We want the mean nearest-neighbour distance of InN (wurtzite) to be 1.99 Å, give or take 0.01 Å. The setting we change is the share of In replaced by Ga. Each run is a PBEsol calculation in VASP 6.6.1. Only a fixed set of settings can be run: 0, 25, 50, 75 and 100 %.

The first run, at 25 %, gives 2.05 Å. We are above the target, but one run gives no direction. The second run, at 75 %, gives 1.97 Å. The target lies between the results at 25 % and 75 %. So the next run is at 50 %, between the two. It gives 2.00 Å. At 50 %, the value is 2.00 Å. That meets the target of 1.99 Å. It took three runs.